Using SIESTA 5.4.2 with AM05, we determine the pressure at which the density of InF3 (R-3c) comes to 5.5 g/cm³, allowing a tolerance of 0.1 g/cm³. Runs are limited to 0, 5, 10 and 15 GPa, and no intermediate settings are available.

Starting at 0 GPa, we obtain 5.0 g/cm³. So far the value is too low. It is known that pressure raises the density. The search therefore moves to 10 GPa, which gives 5.8 g/cm³. From the last two runs, a linear estimate puts the target at roughly 6.3 GPa. The run at 5 GPa, the nearest available setting, gives 5.5 g/cm³. The deviation from the target is now within the tolerance. In all, three runs were made.

The following table collects all of these runs in the sequence in which they were performed.

```
pressure (GPa),density (g/cm³)
0,5.0
10,5.8
5,5.5
```